Finding the biaxial strain in the (001) plane that gives Ge3SnSe4 (C2/m) a target strain normal to the plane

I look for the biaxial strain in the (001) plane that gives Ge3SnSe4 (C2/m) a strain normal to the plane of -0.59 %, within 0.06 %. Method: PBEsol, run in GPAW 26.7.0. I have no settings other than -1, -0.5, +0.5 and +1 % to work with.

I begin with -0.5 % and get 0.33 %.

Current result: too high. Because a crystal that is stretched in a plane usually gets thinner across it, the next setting is +1 %. It gives -0.63 %.

That is within the tolerance, so I stop here.